How to screen crystals that contain indium for a target Young's modulus

This search goes through 10 crystals that contain indium to find one with a Young's modulus of 59.08 GPa, within 7.00 GPa. The Young's modulus is calculated with SevenNet-0 in SevenNet, one candidate at a time. Here is the formation energy of every candidate, taken from earlier calculations:

```
candidate      structure  formation energy (eV/atom)
InCuO2          P6_3/mmc                     −1.1773
AlIn4BiP4             Cm                     −0.1876
AlIn5P6               Cm                     −0.2823
Al2In3As5             Cm                     −0.3330
In2SbP               R3m                     −0.1211
AlInO3               R3c                     −2.2545
AlInCu      half-Heusler                     −0.0181
AlIn3O6               R3                     −1.9074
Mg2GaIn3O8          R-3m                     −1.9486
ScInN2            P4/mmm                     −0.8468
```

Earlier results for crystals that contain indium show that those with a higher formation energy mostly have a lower Young's modulus. We can use this to guide the choice. Starting with ScInN2, the calculation yields 236.08 GPa. That is too high, so next is a crystal with a higher formation energy: AlInCu, at −0.0181 eV/atom. It gives 43.09 GPa. A straight line through the last two results puts the target at a formation energy of about −0.0868 eV/atom. Among the crystals left, In2SbP comes nearest (−0.1211 eV/atom), and it gives 32.14 GPa. This time the rule of thumb did not hold: In2SbP took us further from the target. Clearly the formation energy is not the only factor, so we go on. Because the result is too low, we choose Al2In3As5, whose formation energy of −0.3330 eV/atom is lower. Its result is 57.26 GPa. That value is close enough to the target of 59.08 GPa, and this crystal is the one the search was after. It took four runs.